**Looking among crystals that contain boron for a set Debye temperature**

Which of 12 crystals that contain boron has a Debye temperature of 410.5 K, to within 20.0 K? The Debye temperature is calculated with PET-OMAD-S in UPET 0.3.1, one candidate at a time.

Below are the candidates and their already known mean atomic mass.

```
candidate         mean atomic mass (u)
B5P3N2 (R3m)                        17
GaB2SbN2 (Cm)                       40
In4BP5 (Cm)                         62
MgNi3B (Pm-3m)                      42
LiBS2 (I-42d)                       20
GaBSbAs (Immm)                      69
InB3As4 (P-43m)                     56
Ta2NbB6 (R-3m)                      58
YVB4 (Pmmm)                         31
InBSbN (P3m1)                       65
ReB2 (P6_3/mmc)                     69
AlB2AsP2 (I-4m2)                    31
```

Among crystals that contain boron, a higher mean atomic mass has mostly gone with a lower Debye temperature in earlier results. The search uses this as a guide, within crystals that contain boron. Starting with AlB2AsP2, the result is 616.5 K. That is too high, so next comes a crystal with a higher mean atomic mass: MgNi3B, at 42 u. It gives 468.5 K. Above the target, so the search moves to a higher mean atomic mass. InB3As4, with 56 u, gives 404.0 K. Having found the crystal that meets the target, the search stops after three runs.